At which thickness of a film with (0001) faces does SiO2 (P3_221) reach a minimum direct gap of 5.587 eV, to within 0.010 eV? This is settled by HSE06@PBE calculations run in GPAW. For the structures, a prior PBEsol relaxation was used. Available settings for the runs: 7.3, 9.1, 10.9 and 12.7 Å, and no others.

Run 1, at 9.1 Å, comes out at 5.713 eV. That is too high, and one run does not show which way to move, so a second run goes at 10.9 Å. It gives 5.755 eV. That step went the wrong way, so the next run is on the other side, at 7.3 Å. It gives 5.593 eV. Close enough to 5.587 eV. Done after three runs.